### The density of states near the Fermi level of crystals that contain cobalt: a targeted search

This protocol describes a search through 15 crystals that contain cobalt for a density of states near the Fermi level of 1.567 states/eV per atom, within 0.060 states/eV per atom. The candidates are calculated one by one with VASP at the PBE+rVV10L level. Before these calculations, all structures were relaxed with PBEsol. We already know the mean atomic mass of all candidates, as listed here.

```
candidate     structure  mean atomic mass (u)
TaCo4Mo           F-43m                 85.44
CoNiSi4          P4/mmm                 38.33
CoAgO4             Amm2                 38.47
In2Co3Pd3Sn2       Pmm2                 96.31
Ta2CoRu          P4/mmm                130.48
Co2Pd2SiGe         P3m1                 71.90
TiCo4Mo           F-43m                 63.26
Co2Ni2PdPt         P3m1                 89.46
ZrHfCo4Si4         C2/m                 61.78
ZrCo4Mo           F-43m                 70.48
BaCoO3         P6_3/mmc                 48.85
CoNi3Si2Ge2        P4mm                 54.56
MnCo6Pt          P4/mmm                 75.45
FeCo               Cmmm                 57.39
HfCoNiSi2         I-4m2                 70.46
```

To guide the choice, we rely on a trend seen in earlier results for crystals that contain cobalt: where the mean atomic mass is higher, the density of states near the Fermi level is mostly higher as well.

We begin with CoAgO4. Result: 0.663 states/eV per atom.

The result is below the target. We therefore choose a candidate with a higher mean atomic mass, namely MnCo6Pt (75.45 u), and obtain 1.576 states/eV per atom.

That meets the target of 1.567 states/eV per atom, so the search stops with this crystal.